At which pressure does the lattice parameter b of HgO (C2/c) reach 3.4508 Å, within 0.0070 Å? Calculations with rVV10 in the unnamed plane-wave code can answer this. Runs were possible at a fixed set of settings only. These were 0, 1.5, 3, 4.5 and 6 GPa.

The search begins at 0 GPa, with a result of 3.5978 Å.

The search tries 1.5 GPa next and gets 3.5498 Å. The reason for this choice is simple. The value was too high, and pressure usually shortens the lattice parameters.

Draw a straight line through the last two points. It reaches the target near 4.6 GPa. At 4.5 GPa, the nearest option, the result is 3.4780 Å.

Fitting a straight line to the last two runs gives about 5.6 GPa. So the next run is at 6 GPa. It gives 3.4495 Å.

The target is reached, and the search ends after four runs.